This search looked for the strain along [110] under uniaxial stress at which ZrSiO4 (I4_1/amd) had a volume per atom of 11.120 Å³, within 0.010 Å³. All runs used PBE in the unnamed code. The available settings were -4.5, -3, -1.5 and 0 %, and no runs were made at other values.

We started at 0 %, which gave 11.191 Å³. The result was too high, and it is known that stretching a crystal usually gives it more volume. The search therefore moved to −1.5 %, which gave 11.141 Å³. Going further in the same direction, we ran the calculation at −4.5 % and obtained 11.038 Å³. Because the runs at −4.5 % and −1.5 % lay on either side of the target, the calculation was repeated at −3 %, between them, giving 11.090 Å³. The target of 11.120 Å³ lay between the results for −3 % and −1.5 %, but neither came within the tolerance. The closest was −1.5 %, with 11.141 Å³. A straight line between the two results reached the target at about −2.1 %.